# Searching crystals that contain hafnium for a chosen band gap

Which of these 12 crystals that contain hafnium reaches a band gap of 1.8 eV? A miss of up to 0.2 eV is allowed. We compute the band gap of one candidate after another, using AM05 in SIESTA. The calculations used structures already relaxed with a different method, PBE.

The mean atomic mass is already known for every candidate. It is listed below.

```
candidate          mean atomic mass (u)
ZrHfSi2O8 (I-4m2)                  37.8
HfSnO4 (Cmmm)                      60.2
HfNiO3 (R-3)                       57.0
HfTiSi2Ge2 (F222)                  71.3
Hf2S (P6_3/mmc)                   129.7
Zr2HfSiO8 (Cmmm)                   43.1
Hf3Ge2 (P6_3/mmc)                 136.1
Hf2Al (I4/mcm)                    128.0
HfSiSn2O8 (Immm)                   47.7
Y2HfTiO7 (Cm)                      46.9
ZrHf3O8 (P1)                       62.9
Hf4AlGa (I422)                    135.1
```

We use a rule from earlier results for crystals that contain hafnium. A higher mean atomic mass usually comes with a smaller band gap. This guides the choice. The first candidate is ZrHfSi2O8. Its band gap comes out at 4.5 eV. This is above the target. Next comes Hf2Al, whose mean atomic mass is higher: 128.0 u. It gives 0.0 eV. The result is below the target. We move to HfTiSi2Ge2, with a lower mean atomic mass of 71.3 u. Its result is 0.0 eV. This is below the target. Next comes Zr2HfSiO8, whose mean atomic mass is lower: 43.1 u. It gives 2.3 eV. A straight line through the last two results puts the target at a mean atomic mass of about 49.2 u. Of the candidates left, HfSiSn2O8 comes nearest, at 47.7 u, and it gave 1.7 eV. HfSiSn2O8 meets the target with 1.7 eV. The search took five runs.